## Data on TiAl (P4/mmm): Drude plasma energy versus biaxial strain in the (001) plane

This section follows a search for the biaxial strain in the (001) plane that brings the Drude plasma energy of TiAl (P4/mmm) to 4.84 eV, with a tolerance of 0.03 eV, based on PBEsol runs in the unnamed code. Runs are available at -3, -1.5, 0, +1.5 and +3 % and at no other settings, which means the setting in question can only be one of these.

The search begins at 0 %, where the result is 4.91 eV.

Being too high, this value calls for a second run to settle the direction, made at -3 % and giving 5.27 eV.

Having gone the wrong way, the search continues on the other side, at +1.5 %, with a result of 4.83 eV.

Since the value is within the tolerance, the search ends at this run, having used three runs in total.

Taken together, the runs described above are summarized below in the order of their execution.

| strain (%) | Drude plasma energy (eV) |
|---|---|
| 0 | 4.91 |
| -3 | 5.27 |
| 1.5 | 4.83 |